Tuning the density of SrFe2As2 (I4/mmm) by pressure

We searched for the pressure that brings the density of SrFe2As2 (I4/mmm) to 7.3 g/cm³ within 0.1 g/cm³, calculating each setting with SCAN in VASP. The available runs are restricted to 0, 2.5, 5 and 10 GPa, and intermediate settings were not computed.

Starting at 0 GPa, we obtain 6.6 g/cm³. Given that pressure raises the density, a value that is too low points toward 2.5 GPa, and the run there gave 6.8 g/cm³. From a straight line through the two latest points, the target should lie at about 8.7 GPa. The closest setting, 10 GPa, gives 7.4 g/cm³. With this the target of 7.3 g/cm³ is met within the tolerance, and the search is complete.

A complete list of these runs, in the order in which they were made, is given in the table that follows.

```
pressure (GPa)	density (g/cm³)
0	6.6
2.5	6.8
10	7.4
```